To identify which of 11 crystals of space group I2_12_12_1 has a band gap of 0.84 eV, within 0.09 eV, candidates are calculated singly with r2SCAN in the unnamed plane-wave code.

For each candidate, the volume per atom from previous calculations is given in the table below.

\begin{tabular}{lr}
\hline
candidate & volume per atom (Å³) \\
\hline
LiInSeS & 24.5 \\
AlCuSeS & 19.9 \\
AsNO & 14.8 \\
AlAuSeS & 22.4 \\
AlAgTeSe & 27.6 \\
PNO & 12.4 \\
MgSiAsP & 22.1 \\
InAgPBr & 28.7 \\
AlAgSeS & 22.8 \\
ZnHg2Te3 & 29.7 \\
LiGaSeS & 21.6 \\
\hline
\end{tabular}

As a guide, earlier data on crystals of space group I2_12_12_1 show that the band gap is mostly smaller for those whose volume per atom is larger.

Candidate 1 is AlAuSeS, and the result is 1.29 eV.

The value lies above the target, so LiInSeS, whose volume per atom is larger at 24.5 Å³, is calculated next. It gives 2.40 eV.

With LiInSeS, the result moved away from the target instead of toward it. The volume per atom evidently does not account for everything, and the search continues. Since the value exceeds the target, a crystal with a larger volume per atom is chosen next. This is ZnHg2Te3, at 29.7 Å³, which gives 0.00 eV.

Linear estimation from the last two results places the target near a volume per atom of 27.9 Å³. The closest remaining candidate is AlAgTeSe, at 27.6 Å³, which gives 1.61 eV.

Drawing a straight line through the two latest results gives a volume per atom of roughly 28.6 Å³. Among the candidates left, InAgPBr (28.7 Å³) is closest and gives 0.89 eV.

This lies inside the tolerance, which identifies this crystal as the one sought.